Using SIESTA 5.4.2 and PBE+D3, we search for the number of layers at which SnSeS (P3m1) reaches a minimum direct gap of 1.12 eV within 0.02 eV. The crystal structures used here had previously been relaxed with PBE+D3(BJ). Calculations are available only at the following settings: 1, 2, 3 and 4 layers.

A first calculation at 2 layers returns 1.27 eV.

Because the result is too high and one run gives no direction, we add a run at 3 layers, which yields 1.13 eV. We have reached the target of 1.12 eV within the tolerance, so we stop.